# Search over strain along [11-20] under uniaxial stress for a target uniaxial stress of Si2GeSn (P3m1)

For Si2GeSn (P3m1), the strain along [11-20] under uniaxial stress is varied until the uniaxial stress comes to −0.963 GPa, within 0.200 GPa. The calculations use PBEsol in GPAW. The available settings are -1.6, -0.8, +0.8 and +1.6 %, and runs at any other setting are not possible.

A first calculation at +0.8 % yields 0.848 GPa. Value too high. The correction follows from the fact that more stretching needs more tensile stress, so −0.8 % is run next and gives −0.867 GPa. That meets the target of −0.963 GPa. Search complete.